# Finding the biaxial strain in the (0001) plane that gives EuZn2Sb2 (P-3m1) a target mean nearest-neighbour distance

We look for the biaxial strain in the (0001) plane that brings the mean nearest-neighbour distance of EuZn2Sb2 (P-3m1) to 2.7774 Å, with a tolerance of 0.0030 Å. Each run uses PBEsol in the unnamed code. For this task, you pick your runs from -3, -2, -1 and 0 % and from nothing else.

You start at 0 % and obtain 2.7827 Å. So far the result is too high. We know that stretching a crystal usually moves its atoms apart. This tells us which side to search, and the next run uses -1 %, which gives 2.7677 Å. None of the available settings works. The results for -1 % and 0 % enclose the target of 2.7774 Å, and both lie outside the tolerance. Of the two, 0 % comes closest with 2.7827 Å. A linear estimate places the target at about -0.4 %.